## Lattice parameter a of SiO2 (Ima2) as a function of share of O replaced by N

Target: a lattice parameter a of 10.076 Å for SiO2 (Ima2), within 0.010 Å. Setting varied: share of O replaced by N. Method: PBEsol in VASP 6.6.1. Values are available at 0, 4.17, 6.25 and 12.5 %. Other settings have no entries.

Run 1 is at 4.17 %. The result is 9.888 Å. This is too low. One run does not show which way to go, so a second run is made at 6.25 %. It gives 9.951 Å. Drawing a straight line through the last two results puts the target near 10.4 %. The closest setting we can use is 12.5 %. The result is 10.070 Å. That is within the tolerance. In total the search took three runs.